### Finding the biaxial strain in the (001) plane at which MoSn2S6 (C2/m) has a given density

The task is to find the biaxial strain in the (001) plane at which MoSn2S6 (C2/m) has a density of 4.700 g/cm³. A deviation of 0.010 g/cm³ is allowed. Each run is a calculation with rev-vdW-DF2, done in VASP. Only the following settings can be computed: -3.6, -2.4, -1.2 and 0 %.

We start at -2.4 %. The result is 4.675 g/cm³. The value so far is too low. We know that stretching a crystal usually lowers its density. So the next setting is -3.6 %, on the side this points to. It gives 4.744 g/cm³. No setting meets the tolerance. The target 4.700 g/cm³ falls between the results for -3.6 % and -2.4 %, which are neighbouring settings. The closer of the two is -2.4 %. It gives 4.675 g/cm³. A linear estimate puts the target at about -2.8 %.